Biaxial strain in the (0001) plane needed to reach a target in-plane stress for BAs (wurtzite)

Goal: find the biaxial strain in the (0001) plane at which BAs (wurtzite) has an in-plane stress of -2.5 GPa within 0.4 GPa, using CHGNet 0.3.0 calculations in the chgnet package. At settings other than -2, -1, +1 and +2 %, no runs can be done.

At +2 %, the first run gives 3.2 GPa.

Next is -1 %, chosen because more stretching needs more tensile stress and the value so far is too high. It gives -2.4 GPa.

This falls within the tolerance, so the search for -2.5 GPa ends with two runs.